## Finding a crystal with a chosen Young's modulus among crystals that contain germanium

Candidates are calculated one after another until one has a Young's modulus of 118.58 GPa, within 9.00 GPa. The pool holds 14 crystals that contain germanium. The method is MACE-MPA-0 in MACE 0.3.16.

The table below lists one value per candidate. That value is the volume per atom, taken from earlier calculations.

```
candidate,structure,volume per atom (Å³)
Al4GeSb2Te,I-42m,28.6
Si5Ge6Sn,Cm,22.8
SiGeSn6O16,Immm,11.6
TaMoSi2Ge2,I4_1md,14.8
Fe12Pt2SiGe,I4/mmm,12.4
CaYAgGe,C2/m,25.1
Si5Ge3,Pm,21.4
HfSiGe2O8,C222,11.1
Ca3GeS,Pnma,28.4
HfNbGe2O8,P422,10.3
Si5Ge,C2/m,21.0
TiVGe,P-62m,15.2
Si12GeSnC10,Amm2,12.1
Fe4Si3Ge,R3,11.2
```

Earlier results for crystals that contain germanium show a trend. Those with a larger volume per atom mostly have a lower Young's modulus. This guides the choice of candidate. For Fe12Pt2SiGe, the first candidate, the Young's modulus is 145.39 GPa. This is above the target. The next candidate should have a larger volume per atom. The choice is TaMoSi2Ge2 (14.8 Å³), which gives 310.62 GPa. The calculation for TaMoSi2Ge2 did not bring the target closer. Clearly the volume per atom does not decide alone. The search continues. Since the value is too high, Al4GeSb2Te is taken next for its larger volume per atom of 28.6 Å³. The result is 62.15 GPa. If the last two results are joined by a straight line, the target corresponds to a volume per atom of roughly 25.5 Å³. Among those not yet calculated, CaYAgGe (25.1 Å³) is nearest, and the result is 61.32 GPa. The result for CaYAgGe moved away from the target. This runs against the rule of thumb. So the volume per atom is not all that counts. The search goes on. A result that is too low calls for a smaller volume per atom. The candidate Si5Ge has 21.0 Å³. It yields 119.34 GPa. The crystal matches the target within the tolerance. No further candidates are needed.